The aim is to find the biaxial strain in the (010) plane that gives In4Sb3P (Cm) a density of 5.682 g/cm³, to within 0.008 g/cm³. We run calculations with PET-OMAD-S+D3(BJ) in UPET to find it. Only the following settings are possible for the runs: 0, +0.8, +1.6 and +2.4 %.

We start at 0 %. The result is 5.739 g/cm³. It is known that stretching a crystal usually lowers its density. The current value is too high, so the next setting was +1.6 %. This run gave 5.634 g/cm³. The last two runs give a linear estimate of about +0.87 %. The nearest available setting is +0.8 %. It gives 5.687 g/cm³. This is within the tolerance, and the search is finished.

The table below lists all runs in the order they were made.

\begin{tabular}{lr}
\hline
strain (\%) & density (g/cm³) \\
\hline
0 & 5.739 \\
1.6 & 5.634 \\
0.8 & 5.687 \\
\hline
\end{tabular}